**A screen of crystals that contain lithium by minimum direct gap**

The task is to find, among 13 crystals that contain lithium, one with a minimum direct gap of 4.00 eV, to within 0.10 eV. Each candidate is calculated separately with LDA in FLEUR. The crystal structures were relaxed beforehand with PBE, a different method from the one used for the values here.

Each candidate's mean atomic mass is known from the start and appears in the following table.

| candidate | structure | mean atomic mass (u) |
|---|---|---|
| LiInO2 | P-6m2 | 38 |
| NaLiCu2Te2 | P-3m1 | 69 |
| Li4SeS | R-3m | 23 |
| Li4TiO4 | Cmcm | 16 |
| Li2Zn2AsP | R3m | 42 |
| Li2TiCu2S4 | I-42m | 35 |
| Li2S | antifluorite | 15 |
| LiScO2 | P-6m2 | 21 |
| Li2AgSb | Cmcm | 61 |
| LiNbO3 | R-3c | 30 |
| Li3As | Fm-3m | 24 |
| LiI | rock salt | 67 |
| Li2HgI4 | P-42m | 103 |

To choose among the candidates, we use what earlier results for crystals that contain lithium show: a higher mean atomic mass mostly comes with a smaller minimum direct gap. First calculated is NaLiCu2Te2, and the result is 0.65 eV. Since the result lies below the target, we turn to a crystal with a lower mean atomic mass. This is Li2S, at 15 u, and it gives 4.04 eV. This crystal is the one that was looked for, so the search ends here.